## Matching a target maximum zone-centre phonon frequency without LO shift among crystals that contain magnesium

This brief searches 9 crystals that contain magnesium for one whose maximum zone-centre phonon frequency without LO shift is 459 cm⁻¹, to within 7 cm⁻¹. Each candidate is calculated in turn with MACE-MPA-0, using MACE. The table lists the bulk modulus of each candidate, taken from earlier calculations.

| candidate | structure | bulk modulus (GPa) |
|---|---|---|
| SrMgPt6O8 | Pm-3 | 177 |
| Mg4ZnO5 | I4/m | 154 |
| SrMgB8 | Pmn2_1 | 148 |
| Li4MgP2 | R-3m | 36 |
| Mg2ZnBeTe4 | R3m | 46 |
| Mg7ZnSe8 | Cmmm | 63 |
| MgMn3F8 | Immm | 84 |
| Y3MgO | Pm-3m | 73 |
| Mg4CdTeS4 | R3m | 47 |

For crystals that contain magnesium, earlier results suggest that the bulk modulus and the maximum zone-centre phonon frequency without LO shift tend to rise together. Candidates with a higher bulk modulus are therefore expected to have a higher maximum zone-centre phonon frequency without LO shift.

The search begins with SrMgB8. Its maximum zone-centre phonon frequency without LO shift is 933 cm⁻¹. To bring the value down, the search moves to a lower bulk modulus. With 36 GPa, Li4MgP2 is chosen, and it gives 460 cm⁻¹. With this result, the search has found its crystal after two runs.